### Search over pressure for a prescribed minimum direct gap of RbI (rock salt)

The aim is to find the pressure at which the minimum direct gap of RbI (rock salt) reaches 3.92 eV, within 0.03 eV. This is determined by calculations with PBEsol in CP2K 2026.2. The set of admissible settings is restricted to 0, 1.5, 3 and 4.5 GPa.

An initial calculation at 3 GPa yields 4.09 eV. The result lies above the target. To establish which way the value moves, a further run is made at 1.5 GPa. It yields 3.92 eV. The result matches the target within the tolerance, and the workflow stops after two runs.